At which biaxial strain in the (010) plane does the strain normal to the plane of Ni2SiGe (Pmn2_1) reach -1.701 %, within 0.200 %? This section answers the question with PBE calculations in VASP. Calculations are available at -2, -1, +1 and +2 % and at no other settings.

As a starting point, we take +1 %. The result is -0.854 %. To correct a value that is too high, we use the fact that a crystal that is stretched in a plane usually gets thinner across it. This leads to +2 %, and the run gives -1.725 %. That is close enough to -1.701 %, and no further runs are needed.